Adjustment of biaxial strain in its plane to set the band gap of WMo3Se7S (single layer)

The aim was to find the biaxial strain in its plane at which the band gap of WMo3Se7S (single layer) reached 1.458 eV, within 0.020 eV. This was answered with r2SCAN calculations in VASP. No runs were possible between or beyond the listed settings, which were -2, -1, 0, +1 and +2 %.

The run at 0 % came first and gave 1.548 eV. The value was too high. With only one run, the direction was unknown, so a second run followed at -1 %, giving 1.642 eV.

From the last two runs, a linear estimate pointed to about +1.0 %. At +1 %, the nearest setting available, the result was 1.452 eV. The result fell within the tolerance, and no further runs were needed.